## Finding the biaxial strain in the (001) plane that gives AlIn7As8 (Pmm2) a chosen volume per atom

The biaxial strain in the (001) plane is adjusted until the volume per atom of AlIn7As8 (Pmm2) lies within 0.1 Å³ of 28.4 Å³. Each run uses r2SCAN as implemented in VASP. The available runs cover the settings 0, +1.5, +3 and +4.5 %. No other setting can be run.

At 0 %, the result is 27.7 Å³. The value obtained so far was too low. It is known that stretching a crystal usually gives it more volume. The next run therefore used +1.5 %, on the side this points to. It gave 28.1 Å³. Following a straight line through the two latest results, the target should lie near +2.6 %. The run is made at +3 % and yields 28.4 Å³. The result meets the target of 28.4 Å³ within the tolerance. No further run is needed, and the search ends after three runs.